## Matching a target maximum zone-centre phonon frequency without LO shift among crystals of three elements

The aim is to find, among 11 crystals of three elements, a crystal with a maximum zone-centre phonon frequency without LO shift of 604.25 cm⁻¹ within 10.00 cm⁻¹. Candidates are calculated one after another with MACE-MPA-0 in MACE 0.3.16.

Below, the mean nearest-neighbour distance of each candidate is given as found in earlier calculations.

```json
[
  {"candidate": "ZrHf7N8", "structure": "P-6m2", "mean nearest-neighbour distance (Å)": 2.2685},
  {"candidate": "Y2Sc5N7", "structure": "Immm", "mean nearest-neighbour distance (Å)": 2.2794},
  {"candidate": "TaNb3N4", "structure": "Pm-3m", "mean nearest-neighbour distance (Å)": 2.2270},
  {"candidate": "Al6CuIr", "structure": "P-6m2", "mean nearest-neighbour distance (Å)": 2.5058},
  {"candidate": "CoNi2B3", "structure": "Cmcm", "mean nearest-neighbour distance (Å)": 1.9420},
  {"candidate": "Na2TeO4", "structure": "Cmcm", "mean nearest-neighbour distance (Å)": 1.9843},
  {"candidate": "TaVC2", "structure": "P4/mmm", "mean nearest-neighbour distance (Å)": 2.1676},
  {"candidate": "KRu2S6", "structure": "Fd-3m", "mean nearest-neighbour distance (Å)": 2.4441},
  {"candidate": "Zr3W3C5", "structure": "Cm", "mean nearest-neighbour distance (Å)": 2.1299},
  {"candidate": "NiP4C3", "structure": "I-42m", "mean nearest-neighbour distance (Å)": 1.9193},
  {"candidate": "CdPbO3", "structure": "cubic perovskite", "mean nearest-neighbour distance (Å)": 2.2711}
]
```

Within crystals of three elements, those with a larger mean nearest-neighbour distance have mostly shown a lower maximum zone-centre phonon frequency without LO shift in earlier results, and this guides the search.

For CdPbO3, the first candidate, the calculated maximum zone-centre phonon frequency without LO shift is 712.24 cm⁻¹. This is too high, so a crystal with a larger mean nearest-neighbour distance is tried next: KRu2S6, whose mean nearest-neighbour distance is 2.4441 Å. It gives 339.12 cm⁻¹. A linear estimate from the last two results places the target near a mean nearest-neighbour distance of 2.3212 Å. The closest remaining candidate is Y2Sc5N7 (2.2794 Å), which yields 608.21 cm⁻¹. With 608.21 cm⁻¹, Y2Sc5N7 meets the target, after three runs in all.